Out of 15 crystals that contain ruthenium, I looked for one with a density of 9.8 g/cm³, within 0.3 g/cm³. Each candidate was calculated in turn using PBEsol in VASP.

Below is a table of the candidates with their mean atomic mass, which is already known.

```
candidate    structure  mean atomic mass (u)
PtRu5             Pmmn                   117
Nb2Al3CuRu4       Amm2                    73
Ru2SiO           P-6m2                    62
NbIrRu2         P4/mmm                   122
CoNiRu2Ge4        R-3m                    76
Nb2Ru           I4/mmm                    96
TiRuO4            Cmmm                    35
NbAlRhRu          P4mm                    81
Co6NiRuSi16      Fm-3m                    40
Al5Ni2IrRu        Pmm2                    61
Co2NiCu2Ru3       C222                    76
Co3Ni3Ru2        P-4m2                    69
Ni3RuGe4            Pm                    71
SrPtRu            Imma                   128
RuS2              Pnnm                    55
```

Among crystals that contain ruthenium, previous results show that the density is mostly higher where the mean atomic mass is higher, so the choice was guided by the mean atomic mass.

I began with Ni3RuGe4, which gives 8.7 g/cm³.

As this is too low, a crystal with a higher mean atomic mass was needed, and NbAlRhRu, at 81 u, gives 9.4 g/cm³.

The last two results give a linear estimate of about 87 u for the mean atomic mass. Among those left, Nb2Ru comes nearest at 96 u, and its result is 9.8 g/cm³.

As this falls within the tolerance, this crystal is the one sought, and no further crystals were examined.